The minimum direct gap of 10 crystals that contain aluminium is calculated one candidate after another with HSE06 in the unnamed plane-wave code, until one is within 0.10 eV of 0.93 eV. The calculations used crystal structures relaxed with PBE. The table lists the mean atomic mass of the candidates, which is already available.

```
candidate,structure,mean atomic mass (u)
Y2ScAlN4,R-3m,38
Al6Sb3As2P,P31m,59
YScAl2O6,P-3m1,28
ScAl2BiO6,R32,40
ZnAlInO4,R3m,39
Al6As5P,P31m,47
InAlSb2,P-4m2,96
Al3In2BN6,P3m1,34
Al2GaBiSb4,P-4m2,102
YAlIn2N4,I4/mmm,50
```

Earlier results for crystals that contain aluminium show that those with a higher mean atomic mass mostly have a smaller minimum direct gap. This was used to guide the choice.

YAlIn2N4 is calculated first. Its minimum direct gap is 1.56 eV. The value is above the target, and InAlSb2, with a higher mean atomic mass of 96 u, is tried next. It gives 0.95 eV. This is the crystal being searched for, and the search ends after two runs.